The task is to find the pressure at which ZnO (wurtzite) has a basal-plane lattice thermal conductivity at 300 K of 37.6 W/(m K), within 0.4 W/(m K). I use PBEsol calculations in VASP 6.6.1 for it. Keep in mind that the setup allows 0, 2, 4, 6 and 8 GPa and nothing else.

Starting at 2 GPa, I get a value of 43.7 W/(m K). Too high so far, and one point does not show which way to move. A second run at 0 GPa gives 44.4 W/(m K). The last step goes the wrong way, so I try 6 GPa, on the other side. It gives 40.2 W/(m K). Drawing a straight line through the last two results, I expect the target near 9.7 GPa. I run the nearest available setting, 8 GPa, and get 37.4 W/(m K). It falls within the tolerance, which ends the search after four runs.